Our question: among 13 crystals of space group R-3m, which one has a density of 4.27 g/cm³, to within 0.30 g/cm³? Each candidate is calculated separately with PBEsol+D4 in VASP 6.6.1. Here is the mean atomic mass of each candidate, known before the search begins.

```
candidate  mean atomic mass (u)
GeCN2                      28.2
PtTe                      161.3
NaCrO2                     26.7
As                         74.9
CoO                        37.5
BiTe                      168.3
PdPt                      150.8
Te                        127.6
VWC2                       64.7
Sb                        121.8
Bi2Se3                    131.0
Cu2IBr                     83.5
Bi                        209.0
```

Among crystals of space group R-3m, earlier results show that the density is mostly higher when the mean atomic mass is higher. This guides our choice of candidate.

Starting with CoO, we get a density of 6.96 g/cm³. Too high. The next candidate should have a lower mean atomic mass, so we take NaCrO2, at 26.7 u, and get 4.44 g/cm³. This is within the tolerance of the target, so this crystal is the one we were looking for.